Which of 12 crystals that contain gallium has a volume per atom of 33.921 Å³, within 0.700 Å³? We calculate the volume per atom with LDA in CP2K, one candidate at a time. The mean atomic mass of the candidates is already available and is listed here.

| candidate | structure | mean atomic mass (u) |
|---|---|---|
| GaInS2 | P6_3mc | 62 |
| AlGaInN3 | Imm2 | 42 |
| GaIn3Bi2Sb2 | Cm | 134 |
| MgGaCu2 | I-4m2 | 55 |
| GaInSbAs | C2/m | 95 |
| Ga2SbP | R3m | 73 |
| Zr5GaSn3 | P6_3/mcm | 98 |
| GaAlN2 | P4/mmm | 31 |
| Ga4InN5 | Imm2 | 46 |
| AlGaInSb3 | Imm2 | 96 |
| Al2GaPN2 | P3m1 | 30 |
| AlGa4Sb5 | Imm2 | 91 |

For crystals that contain gallium, earlier results point to a simple trend: the mean atomic mass and the volume per atom tend to rise together, so a higher mean atomic mass mostly means a larger volume per atom. That trend guides our choice.

Starting with AlGa4Sb5, we find a volume per atom of 27.909 Å³. Too low. The next candidate should have a higher mean atomic mass, so we pick Zr5GaSn3, with 98 u, and get 20.302 Å³. Here the rule of thumb did not hold, since Zr5GaSn3 moved the result away from the target. The mean atomic mass is only part of the picture, and the search continues. We are too low, which points to a crystal with a higher mean atomic mass. With 134 u, GaIn3Bi2Sb2 fits, and it gives 33.544 Å³. So this crystal is the one we were searching for, and we can stop here.